The target is a mean nearest-neighbour distance of 1.940 Å for ZnO (zinc blende), within 0.002 Å, and the setting to find is the pressure. The runs used r2SCAN in VASP 6.6.1. Settings other than 0, 3, 6, 9 and 12 GPa cannot be run.

The first run, at 0 GPa, gives 1.975 Å. The value so far is too high. Since pressure usually brings the atoms closer together, the next run was 3 GPa, which gave 1.963 Å.

Drawing a straight line through the last two results puts the target near 8.8 GPa. I ran the nearest setting, 9 GPa, and got 1.941 Å. This meets the target of 1.940 Å within the tolerance, and the search stops after three runs.